The task is to find, among 16 crystals that contain calcium, one with a band gap of 2.690 eV ± 0.200 eV. Candidates are calculated one by one with PW91 in GPAW. The crystal structures used here were relaxed beforehand with PBE.

Known beforehand is the mean atomic mass of every candidate:

| candidate | structure | mean atomic mass (u) |
|---|---|---|
| SrCaTi2O6 | P4/mmm | 32 |
| Ca3PbF8 | Cmmm | 40 |
| CaLiAlF6 | P-31c | 21 |
| CaYCuAgO5 | P4mm | 42 |
| Ca2TiSnO6 | Amm2 | 34 |
| Ba2CaPbO | P4/mmm | 108 |
| Ca3Zn6Bi2As3P | P31m | 79 |
| BaCaHf2O6 | Pmm2 | 63 |
| CaMg2Bi2 | P-3m1 | 101 |
| CaCO3 | R-3c | 20 |
| BaCaZr2O6 | Pmm2 | 46 |
| BaCa2PbO | P4/mmm | 88 |
| Ca3PbO | Pm-3m | 69 |
| Ca2GaAuO4 | P4/mmm | 51 |
| CaZrO3 | I4/mcm | 36 |
| CaLu2S4 | spinel | 74 |

In crystals that contain calcium, mean atomic mass and band gap mostly move in opposite directions, according to earlier results. So a higher mean atomic mass points to a smaller band gap. This guides the choice.

BaCaZr2O6 goes first and gives 3.249 eV. This is above the target. A candidate with a higher mean atomic mass is needed, and BaCaHf2O6 (63 u) is chosen. It gives 3.582 eV. Against the rule of thumb, BaCaHf2O6 moved the result further from the target. The mean atomic mass alone does not settle it. The search continues. Since the value is too high, CaLu2S4 follows, its mean atomic mass being higher at 74 u. It yields 2.589 eV. This crystal is the one sought. No further candidates need checking.